Pressure as a control parameter for the lattice parameter a of Zn2TeSe (P3m1)

For Zn2TeSe (P3m1), the pressure is sought at which the lattice parameter a comes to 4.23 Å, with a tolerance of 0.01 Å. Each run is a MACE-MPA-0 calculation in MACE. Calculations are available only at 0, 2, 4, 6 and 8 GPa.

Beginning at 6 GPa, the calculation returns 4.09 Å. So far the value is too low. It is known that pressure usually shortens the lattice parameters. The next run accordingly used 4 GPa and obtained 4.13 Å. A straight line through the previous two results crosses the target at about -1.0 GPa. Taking the nearest available setting, 0 GPa, yields 4.23 Å. This meets the target 4.23 Å within the tolerance, and no further run is needed.